For In8Te2Se3S3 (P3m1), the share of In replaced by Al is sought at which the volume per atom equals 29.563 Å³ to within 0.200 Å³. The calculations use PBE+D3(BJ) in the unnamed plane-wave code. Calculations are possible at 0, 12.5, 50, 75 and 100 % and at no other settings.

The search begins at 12.5 %, with a result of 28.711 Å³. Since the result lies below the target and the direction is not yet known, a second run is made at 50 %, giving 26.842 Å³. The last step led away from the target. Turning to the other side, the run at 0 % gives 29.436 Å³. The target is 29.563 Å³, and this result falls within the tolerance. The search ends after three runs.